This search determined the share of Ge replaced by Si at which the bulk modulus of ZnGeP2 (P-4m2) equalled 90.0 GPa within 0.5 GPa, using HSE06 in the unnamed code. Calculations could be carried out only at 0, 33.3, 66.7 and 100 %.

Starting at 100 %, the calculation returned 93.0 GPa. At the outermost setting, the first run had returned a value above the target. The search continued on the one remaining side with 33.3 %, which gave 86.6 GPa.

The straight line through the two most recent results crossed the target near 69 %. At 66.7 %, the nearest available setting, the result was 89.7 GPa. This was within the tolerance, and the search ended.